At which strain along [010] under uniaxial stress does the minimum direct gap of FeS2 (Pnnm) come to 1.305 eV, within 0.006 eV? The question is addressed by calculations with PBEsol, carried out in Quantum ESPRESSO. Because the runs were restricted to -1.2, 0, +1.2 and +2.4 %, intermediate settings are not considered here.

The search begins at 0 %, where the result is 1.269 eV.

A second run at +2.4 % serves to find the direction, as the first value is too low. This run yields 1.187 eV.

The last two runs, joined by a straight line, point to roughly -1.1 %. Since -1.2 % is the nearest setting available, it is calculated next and gives 1.304 eV.

This lies within the tolerance, and the search ends.